**Which of the crystals of two elements meets a target elastic constant C12?**

Using CP2K at the PBE+D4 level, we calculate the elastic constant C12 of 9 crystals of two elements one at a time until a value of 11.1 GPa, within 2.0 GPa, is found. Earlier calculations provide the mean nearest-neighbour distance for every candidate, as summarised in the following table.

| candidate | structure | mean nearest-neighbour distance (Å) |
|---|---|---|
| LaAs | rock salt | 3.0729 |
| LaP | rock salt | 3.0046 |
| LaBi | rock salt | 3.2980 |
| LaN | rock salt | 2.6432 |
| GaSb | zinc blende | 2.6568 |
| LiAu | CsCl type | 2.6557 |
| LaSb | rock salt | 3.2425 |
| Li2S | antifluorite | 2.4411 |
| AlSb | zinc blende | 2.6673 |

In the case of crystals of two elements, earlier work shows that a larger mean nearest-neighbour distance is largely associated with a lower elastic constant C12, and the search is steered accordingly.

The initial calculation, for GaSb, returns an elastic constant C12 of 31.8 GPa.

As this exceeds the target, a crystal with a larger mean nearest-neighbour distance is chosen next: LaAs, with 3.0729 Å, which gives 20.4 GPa.

The result is above the target, so LaSb, with a larger mean nearest-neighbour distance of 3.2425 Å, is calculated next and gives 12.4 GPa.

As this matches the target within the tolerance, the crystal sought has been found and the search terminates.